Finding a crystal with a given density among crystals that contain silicon

There are 10 crystals that contain silicon to choose from. We want a density of 9.11 g/cm³, with a tolerance of 0.30 g/cm³. VASP computes one candidate at a time with PBE. The table below lists the known mean atomic mass of each candidate.

```
candidate	structure	mean atomic mass (u)
Si6C	R-3	25.8
Si5P13	P1	30.2
Cs3PtSi	P4mm	124.4
PdW2Si5	P4/mmm	76.8
W3Si	Fm-3m	144.9
SiO2	P4_32_12	20.0
HfBe2Si2	P4/mmm	50.5
WSi4	Ccce	59.2
GaSi3	P6_3/mmc	38.5
Ti3SiN	Pm-3m	37.1
```

We limit the rule to crystals that contain silicon. For these, earlier results show that a higher mean atomic mass mostly means a higher density. The next candidate is chosen accordingly.

GaSi3 is calculated first. Its density is 4.08 g/cm³. This is too low. So a crystal with a higher mean atomic mass comes next. That is WSi4, with a mean atomic mass of 59.2 u. It gives 6.62 g/cm³. A straight line through the last two results puts the target at a mean atomic mass of about 79.5 u. Among those left, PdW2Si5 comes nearest, at 76.8 u. It gives 9.06 g/cm³. Target reached: PdW2Si5 gives 9.06 g/cm³. In total, three runs were made.